At what strain along [001] under uniaxial stress does the transverse strain of Si2GeO6 (C222) reach -0.22 %, to within 0.04 %? We answer this with calculations using PBE in CP2K. The choice is restricted to -1, -0.5, +0.5 and +1 %, since these are the only settings at which a run can be made.

The first run, at +1 %, gives -0.42 %. So far the value is too low. Physics gives a clear hint here: a crystal that is stretched in one direction usually shrinks across it. Following that hint, we move to +0.5 % and obtain -0.21 %.

This is within the tolerance, and the search ends here after two runs. An exact value of -0.22 % would lie, by interpolation, at about +0.524 %.